The question was at which share of Zr replaced by Ta the volume per atom of ZrC (rock salt) reached 10.949 Å³, within 0.080 Å³. We answered it with PBEsol calculations in GPAW. We could run the calculations at 0, 25, 50, 75 and 100 % and at no other settings.

A first run at 75 % came out at 11.327 Å³. The value lay above the target. One run could not tell us which way to move. At 25 %, we got 12.171 Å³. A straight line through the last two runs reached the target at about 97 %. The nearest available setting was 100 %. It gave 10.976 Å³. The target was 10.949 Å³, and this result fell within the tolerance. The search ended.